Which of 13 crystals that contain germanium has a mean nearest-neighbour distance of 2.97 Å, within 0.04 Å? The mean nearest-neighbour distance is calculated for one candidate at a time with rev-vdW-DF2 in VASP 6.6.1.

Each candidate's mean atomic mass, known in advance, is given below.

| candidate | structure | mean atomic mass (u) |
|---|---|---|
| GeSnO4 | P-3m1 | 42.6 |
| Hf4Ge3Sn2C3 | P3m1 | 100.4 |
| Nb2Si6Ge3C5 | P3m1 | 39.5 |
| GeSnSeS | Pc | 75.6 |
| YGe2SbTe5 | P3m1 | 110.4 |
| GeBiSbTe4 | P2/m | 130.5 |
| GeSn4C3 | Pmm2 | 72.9 |
| Ge2SeS | Pmc2_1 | 64.1 |
| GeSnSb4Te8 | R-3m | 121.4 |
| GeSnSeS | Pmc2_1 | 75.6 |
| BaGeBr4 | P4/nmm | 88.3 |
| MgGeTeSe | P-6m2 | 75.9 |
| NbGe2Sb | P3m1 | 90.0 |

The choice is guided by earlier results for crystals that contain germanium, in which the mean nearest-neighbour distance is mostly larger where the mean atomic mass is higher.

The first calculation, of GeSnSeS (Pmc2_1), yields 2.57 Å.

Since the value is too low, Hf4Ge3Sn2C3 follows, with its higher mean atomic mass of 100.4 u. The result is 2.36 Å.

Against the rule of thumb, Hf4Ge3Sn2C3 lies further from the target, a sign that mean atomic mass is not all that counts. To raise the result, GeBiSbTe4, with a higher mean atomic mass of 130.5 u, is calculated next: 3.02 Å.

The last two results, joined by a straight line, point to a mean atomic mass near 128.2 u. Among those left, GeSnSb4Te8 at 121.4 u is closest, and it gives 3.05 Å.

The result for GeSnSb4Te8 moved away from the target, against the rule of thumb, so mean atomic mass is not the only factor. To lower the result, YGe2SbTe5, with a lower mean atomic mass of 110.4 u, is calculated next: 2.98 Å.

The search ends here, as this crystal fulfils the requirement.